I looked for the biaxial strain in the (110) plane at which the maximum lasting d-shell moment of FeCo (CsCl type) comes to 2.413 μB, within 0.005 μB, using PBEsol+DMFT in w2dynamics. Before these calculations, the structures were relaxed with PBEsol, a different method. DMFT describes the paramagnet at 600 K. Settings other than 0, +1.5, +3 and +4.5 % cannot be run.

Run one, at 0 %: 2.318 μB. With the first run at the limit of the range giving a value that was too low, every remaining setting lies on one side of it. Next in line was +3 %, which gave 2.376 μB. Drawing a straight line through the last two results puts the target near +4.9 %. I ran the nearest setting, +4.5 %, and got 2.414 μB. This lies within the tolerance of the target, which ends the search.

Here are the runs, in the order in which they were made:

| strain (%) | max. lasting moment of a d shell (μB) |
|---|---|
| 0 | 2.318 |
| 3 | 2.376 |
| 4.5 | 2.414 |